Using MACE-MPA-0 in MACE 0.3.16, we calculate the density of candidates from a set of 11 crystals of 5 elements, one at a time, until one lies within 0.20 g/cm³ of 3.82 g/cm³. The following table gives the known mean atomic mass for each candidate.

\begin{tabular}{lrr}
\hline
candidate & structure & mean atomic mass (u) \\
\hline
BaSrCa2Sb2O & I4mm & 81 \\
YTaNbInO8 & P2 & 50 \\
BaSrHfTiO6 & P4\_2/mmc & 55 \\
TaWMo2Si4Ge4 & Imm2 & 80 \\
MgSc2In2CdO8 & Pm & 42 \\
Ni2Pd2PtRuSi3 & Amm2 & 79 \\
Ba4Zr2SnPbO12 & I4/mmm & 62 \\
Mg2Sc2AlGaO8 & Pm & 26 \\
BaTaAlPbO6 & F-43m & 65 \\
NaCa2LaTi4O12 & P-42m & 31 \\
SrCaHfIrO6 & I-4 & 59 \\
\hline
\end{tabular}

Earlier results for crystals of 5 elements show that those with a higher mean atomic mass mostly have a higher density. We use this to guide the choice.

First we calculate YTaNbInO8 and get 6.50 g/cm³.

To bring the result down, we choose Mg2Sc2AlGaO8, whose mean atomic mass of 26 u is lower. Its result is 3.80 g/cm³.

This crystal meets the target of 3.82 g/cm³ within the tolerance, so we stop after two runs.